Strain along [0001] under uniaxial stress as a route to a target minimum direct gap in YSc2In2N5 (R3m)

The strain along [0001] under uniaxial stress is varied until the minimum direct gap of YSc2In2N5 (R3m) comes to 1.962 eV, within 0.007 eV. The runs use r2SCAN+rVV10 in VASP 6.6.1. The structures come from an earlier relaxation with r2SCAN. The search is limited to the settings 0, +0.75, +1.5 and +2.25 %, since runs are possible there and nowhere else.

The first setting is +1.5 %, and it gives 2.003 eV. Too high so far. To learn the direction, a second run is made at +2.25 %, giving 1.958 eV. This meets the target. At +2.25 % the value is 1.958 eV, close enough to 1.962 eV. It took two runs.